The aim of this part is to find the biaxial strain in the (0001) plane at which the in-plane stress of PdS (NiAs type) reaches 1.8 GPa, to within 0.4 GPa, using LDA calculations in Quantum ESPRESSO. Only the settings -2, -1, +1 and +2 % were available for the runs.

The first run, at -1 %, gives -1.7 GPa.

It is known that more stretching needs more tensile stress. As the current value was too low, this pointed towards +2 %, and that run returned 3.8 GPa.

Drawing a straight line through the last two results, the target would be reached at about +0.9 %. The closest setting available is +1 %, and it gives 1.9 GPa.

That is within the tolerance, so this run concluded the search.

To give a complete picture, the runs are set out below in the same order in which they were made.

| strain (%) | in-plane stress (GPa) |
|---|---|
| -1 | -1.7 |
| 2 | 3.8 |
| 1 | 1.9 |